In this part we want to find the strain along [0001] under uniaxial stress at which the phonon-limited resistivity at 300 K of MgB2 (P6/mmm) reaches 7.1 μΩ cm, within 0.1 μΩ cm. To answer this we ran calculations with r2SCAN in the unnamed code. The runs were limited to -1.6, -0.8, 0, +0.8 and +1.6 %, so no other settings were available to us.

At +0.8 %, the result is 6.8 μΩ cm. The value is below the target, but from a single run we do not know in which direction to move. A second run at 0 % gives 6.5 μΩ cm.

From a straight line through the last two runs we expect the target at about +1.60 %. The nearest setting is +1.6 %, giving 7.1 μΩ cm. That lies within the tolerance of the target, so no more runs are needed.